For LaHfNO2 (I2_12_12_1), the uniaxial stress is to reach 1.2 GPa, within 0.3 GPa. The strain along [100] under uniaxial stress needed for this is found with SevenNet-l3i5+D3(BJ) calculations in SevenNet 0.13.0. Values can be obtained at -1, -0.5, +0.5 and +1 %, but not in between.

A first run is made at -1 %. The result is -2.6 GPa.

The result so far is too low. Since more stretching needs more tensile stress, the next setting is -0.5 %. It gives -1.3 GPa.

A straight line through the last two points crosses the target at about +0.46 %. The run at +0.5 %, the nearest setting, gives 1.3 GPa.

The result is close enough to the target. The search took three runs.